The question here is which biaxial strain in the (010) plane gives In4AsN3 (Amm2) an in-plane stress of 1.62 GPa, within 0.30 GPa. It is answered by a series of PET-OMAD-S calculations in UPET 0.3.1. Calculations are available only at the settings -2, -1, +1 and +2 %.

At +2 %, the first calculation yields 2.96 GPa. The value so far is too high. Since more stretching needs more tensile stress, the next run used +1 %, which gave 1.49 GPa.

The result falls within the tolerance, which ends the search after two runs. Interpolation between the runs suggests that 1.62 GPa is reached precisely at about +1.09 %.